The electron affinity of films that contain indium: a screening for a specified value

Calculations with revPBE+D3(BJ) in CP2K 2026.2 are used to find which of 11 films that contain indium has an electron affinity of 3.5 eV to within 0.1 eV, treating one candidate at a time. The geometries were not optimized with the present method. They had been relaxed with PBE in advance. For each candidate, the band gap has already been calculated. The values are as follows.

```
candidate           crystal structure    film  band gap (eV)
GaInCu2O4(11-20)                P-3m1   8.0 Å            0.2
InN(11-20)                   wurtzite   5.3 Å            0.4
InAs(110)                 zinc blende   6.5 Å            0.6
GaInAsN(11-20)                   P3m1   3.7 Å            1.4
InBP2(11-20)                      R3m   7.4 Å            0.6
AlGaInP3(010)                      Cm   8.0 Å            1.5
In5AsP4(100)                    I-4m2   4.2 Å            1.8
GaIn4Sb3As2(11-20)                R3m   6.8 Å            0.5
Al2GaIn2P5(11-20)                 R3m   4.0 Å            2.2
GaInO3(100)                      C2/m  12.9 Å            1.7
InAlN2(11-20)                    P3m1   6.7 Å            1.2
```

Among films that contain indium, earlier results indicate that a larger band gap mostly goes with a smaller electron affinity. The search uses this as a guide. The first calculation concerns InBP2(11-20). Its electron affinity comes out at 4.3 eV. Since the value exceeds the target, the next candidate should have a larger band gap. The calculation for In5AsP4(100), whose band gap is 1.8 eV, gives 3.5 eV. This lies within the tolerance, and the crystal is accordingly the one being looked for.